Here the goal is a volume per atom of 14.411 Å³ for MnFePt2 (Pmmm), within 0.004 Å³, and the setting to vary is strain along [010] under uniaxial stress. All runs use MACE-MPA-0 in MACE. As for the grid, it covers -1.6, -0.8, 0, +0.8 and +1.6 % and nothing in between, since no other settings could be run.

At 0 %, the first calculation comes out at 14.431 Å³. The value so far is too high. Since stretching a crystal usually gives it more volume, the next setting to try is −1.6 %, which gave 14.402 Å³.

Drawing a straight line through the last two points puts the target near −1.10 %. At −0.8 %, the closest setting available, the result is 14.413 Å³. That is within tolerance of the target, so the search stops here.

The full list of runs, kept in the order they were carried out, is below.

\begin{tabular}{lr}
\hline
strain (\%) & volume per atom (Å³) \\
\hline
0 & 14.431 \\
-1.6 & 14.402 \\
-0.8 & 14.413 \\
\hline
\end{tabular}